**Selecting from crystals that contain fluorine by band gap**

The task: find, among 10 crystals that contain fluorine, a crystal whose band gap equals 5.313 eV to within 0.200 eV. PBEsol calculations in GPAW handle one candidate at a time.

The table below lists the formation energy for each candidate, taken from earlier calculations.

```
candidate         structure  formation energy (eV/atom)
BaCdPF               P4/nmm                      −1.836
KAgF3      cubic perovskite                      −1.828
Ti2Ag5F13              C2/m                      −2.103
CsKPdF6               F-43m                      −2.105
Mg3ZnF8                Cmmm                      −3.215
K2NaCoF6              F-43m                      −2.294
RbKRhF6               F-43m                      −2.178
CsPbF3     cubic perovskite                      −2.479
Cs2HfF6               P-3m1                      −3.440
CsMnF3     cubic perovskite                      −2.459
```

To choose candidates, we use a trend from earlier results: among crystals that contain fluorine, a higher formation energy mostly comes with a smaller band gap.

First we compute KAgF3 and find a band gap of 0.000 eV.

The result falls short of the target. Next comes Mg3ZnF8, whose formation energy is lower at −3.215 eV/atom, and it yields 5.441 eV.

With this the target 5.313 eV is reached, and this crystal is our answer. The search uses two runs.